Search over biaxial strain in the (001) plane for a set strain normal to the plane of Ni6Pd2SiGe7 (Pm)

Aim: find the biaxial strain in the (001) plane at which Ni6Pd2SiGe7 (Pm) has a strain normal to the plane of −0.55 % (tolerance 0.10 %). Method: r2SCAN, run in VASP 6.6.1. We are restricted to -1, -0.5, +0.5 and +1 %. Any other setting cannot be run.

Began at +1 % and got −1.02 %. As the value is too low and a crystal that is stretched in a plane usually gets thinner across it, the search moves to −0.5 %. This gives 0.55 %.

A straight line through the last two runs reaches the target at about +0.55 %. Nearest available setting is +0.5 %, which gives −0.52 %. That meets the target of −0.55 % within tolerance. No further runs needed.